At which share of Ta replaced by Nb does TaC (rock salt) attain a lattice parameter a of 4.475 Å, to within 0.002 Å? This was determined from PET-MAD-S 1.6 calculations performed with UPET 0.3.1. Calculations are available only at the following settings: 0, 25, 50, 75 and 100 %.

An initial calculation at 25 % yields 4.467 Å. This is too low, and since the direction of change is not yet known, a second run was made at 75 %. It gives 4.486 Å. A straight line through the last two runs reaches the target at about 46 %. The nearest available setting, 50 %, gives 4.475 Å. This agrees with the target of 4.475 Å within the tolerance, and the search ends after three runs.

The table below summarizes all runs described above, in chronological order.

| share replaced (%) | a (Å) |
|---|---|
| 25 | 4.467 |
| 75 | 4.486 |
| 50 | 4.475 |